The target was a volume per atom of 31.1 Å³ for Al3InBi3As (Cm), within 0.1 Å³, reached by varying the biaxial strain in the (001) plane. The calculations used MACE-MPA-0 in MACE. Runs were possible only at -2.4, -1.2, 0, +1.2 and +2.4 %.

The first run, at 0 %, gave 31.8 Å³.

The last value came out too high. As stretching a crystal usually gives it more volume, the appropriate side was clear, and −2.4 % produced 31.1 Å³.

The result fell inside the tolerance, so no further runs were made. The search took two runs.